For NaLiNb2O6 (R3), the pressure is sought at which the density comes to 4.64 g/cm³, within 0.02 g/cm³. Each run is a calculation with PBE in VASP. The set of settings at which calculations were possible is limited to 0, 3, 6 and 12 GPa.

The search begins at 0 GPa, where the value obtained is 4.40 g/cm³. The value obtained so far is too low. Since pressure raises the density, the next run uses 3 GPa, which gives 4.54 g/cm³. Drawing a straight line through the two most recent results suggests about 5.1 GPa. The run is therefore made at 6 GPa, the nearest available setting, and yields 4.65 g/cm³. This value meets the target of 4.64 g/cm³ within the tolerance, so no further runs are required.